Finding the biaxial strain in the (110) plane at which the volume per atom of TiPtGe (half-Heusler) is 16.90 Å³, within 0.06 Å³, took several r2SCAN calculations in VASP 6.6.1, which I describe below. The settings open to us are -3, -1.5, 0, +1.5 and +3 %, and no other values can be run.

The first run, at −1.5 %, gave 17.25 Å³. The value so far was too high, and since stretching a crystal usually gives it more volume, the next setting had to lie on the side that corrects this. I chose −3 %, which gave 16.93 Å³. Since this lies within the tolerance, the search was complete after two runs.